At what shear strain between [100] and [010] does the band gap of TaNbO5 (Pmm2) reach 1.614 eV, within 0.004 eV? Calculations with LDA in SIESTA answer this. The choice of setting is limited to 0, +1.2, +2.4 and +3.6 %.

At +3.6 %, the result is 1.689 eV.

The result is too high, and the first run sat at the edge of the range. So only one direction is left. Running +2.4 % gives 1.655 eV.

The linear estimate from the last two runs is about +1.0 %. We take +1.2 %, the nearest available, and obtain 1.613 eV.

That is within the tolerance, so no further run is needed. Total: three runs.